### A search over the share of Sb replaced by Bi for the Young's modulus of Mg3Sb2 (P-3m1)

The Young's modulus of Mg3Sb2 (P-3m1) depends on the share of Sb replaced by Bi, and the task is to find the setting at which it equals 41.62 GPa within 0.50 GPa. All calculations use PBEsol in VASP 6.6.1. Only the settings 0, 25, 50 and 100 % are available for the runs.

The first calculation, at 0 %, gives 50.83 GPa. The search began at one of the two extreme settings, and the value obtained there was too high. This leaves only the settings on a single side as options, and 50 % was run next. It gave 46.38 GPa. Since the target has not yet been reached but the direction is correct, the next calculation goes further, to 100 %, and gives 41.41 GPa. This is within the tolerance, and the search ends here after three runs. If the results are interpolated, the setting for exactly 41.62 GPa comes out at roughly 97.9 %.

The following table gathers the runs described above and gives them in the order in which they were done.

| share replaced (%) | Young's modulus (GPa) |
|---|---|
| 0 | 50.83 |
| 50 | 46.38 |
| 100 | 41.41 |